Which of 12 crystals that contain molybdenum has a mean nearest-neighbour distance of 1.960 Å, within 0.020 Å? We calculate the mean nearest-neighbour distance one candidate at a time with rSCAN in VASP.

The mean atomic mass is already known for every candidate and is listed in the table below.

| candidate | structure | mean atomic mass (u) |
|---|---|---|
| W4Mo3 | Fmm2 | 146 |
| WMo2Si6 | C222 | 60 |
| VMo | CsCl type | 73 |
| Al10WMo | P321 | 46 |
| Ta2WMo2 | Fmmm | 148 |
| IrMo | P-3m1 | 144 |
| HfMoCN | P3m1 | 75 |
| RuMoGe2 | P2_1 | 86 |
| MoP2 | Cmc2_1 | 53 |
| WMoSb2 | P-6m2 | 131 |
| NbMoCN | P3m1 | 54 |
| MoB2 | P6/mmm | 39 |

Previous results for crystals that contain molybdenum suggest that their mean nearest-neighbour distance mostly rises with the mean atomic mass, being larger where the mean atomic mass is higher. This relation guided which candidates were tried.

Starting with VMo, the calculated mean nearest-neighbour distance is 2.647 Å.

This is too high, so a crystal with a lower mean atomic mass comes next: MoB2, whose mean atomic mass is 39 u. It gives 1.962 Å.

Its value matches the target of 1.960 Å within the tolerance, so this crystal is the one the search was looking for.